Goal: a minimum direct gap of 1.046 eV (within 0.007 eV) for SiSnSe2S2 (single layer), reached by changing the biaxial strain in its plane. Calculations were done with r2SCAN in VASP. Only the settings 0, +1.5, +3 and +6 % were available for the runs.

The first run, at 0 %, gave 1.063 eV. After the first run at the end of the range gave too high a value, the only settings left were on one side of it. We ran +1.5 % next. The result was 1.026 eV. Results for 0 % and +1.5 %, two neighbouring settings, enclosed the target of 1.046 eV. Both lay outside the tolerance, so the search stopped without a match. Of the two, 0 % was closer with 1.063 eV, and a linear estimate put the target at about +0.7 %.